We require the strain along [111] under uniaxial stress that brings the transverse strain of Fe4Co3Ni (Im-3m) to 0.45 % (tolerance 0.04 %). Runs were made with LAMMPS at the MEAM level. Runs are limited to -2, -1, +1 and +2 %, and no intermediate settings are available.

We began at +1 %, which gives -0.21 %. With the current result too low, the search moves to -1 %, because a crystal that is stretched in one direction usually shrinks across it. The new value is 0.21 %. On a linear estimate the target lies at roughly -2.1 %, so the next run was at -2 %. It gives 0.43 %. That is close enough to the target, and the search stops at this point.